**Control of density in NbW3S8 (Pmm2) by biaxial strain in the (010) plane**

This memo describes a search for the biaxial strain in the (010) plane at which NbW3S8 (Pmm2) has a density of 6.63 g/cm³, with a tolerance of 0.02 g/cm³. The calculations use PBE+D3(BJ) in the unnamed code. Calculations are available only at the following settings: 0, +1.2, +2.4 and +3.6 %.

An initial run is made at +2.4 % and gives 6.77 g/cm³.

With the result too high, the next setting is chosen on the side indicated by physics: stretching a crystal usually lowers its density. The run at +3.6 % returns 6.63 g/cm³. This meets the tolerance, and the search is complete after two runs.